This exercise looks for a minimum direct gap of 0.516 eV, within 0.080 eV, among 8 crystals of space group R3m. Candidates are run one after the other with revPBE in Quantum ESPRESSO. Structure relaxation was done separately, with PBEsol, before these runs.

The mean atomic mass of every candidate is already known and is listed below.

```
candidate,mean atomic mass (u)
In2AsP,83.9
Cs2TeI3Cl3,97.8
Al4AsP3,34.5
Ga2AsP,61.3
Al2AsP,40.0
Al2GaB2N5,21.5
TlBiTeSe,155.0
B2PN,16.7
```

Within crystals of space group R3m, earlier results show that the minimum direct gap is mostly smaller when the mean atomic mass is higher. Candidates are chosen with this in mind. For Al2AsP, the first candidate, the calculation gives 2.248 eV. The value is too high. Cs2TeI3Cl3, with a higher mean atomic mass of 97.8 u, comes next and gives 2.132 eV. The result exceeds the target. We pick a crystal with a higher mean atomic mass, TlBiTeSe at 155.0 u, and obtain 0.266 eV. This search ends after three runs with no match for the target of 0.516 eV. By the search rule, the mean atomic mass of the wanted crystal should lie between 97.8 u and 155.0 u. No candidate left on the list has a mean atomic mass there. The best result so far was that of TlBiTeSe, at 0.266 eV.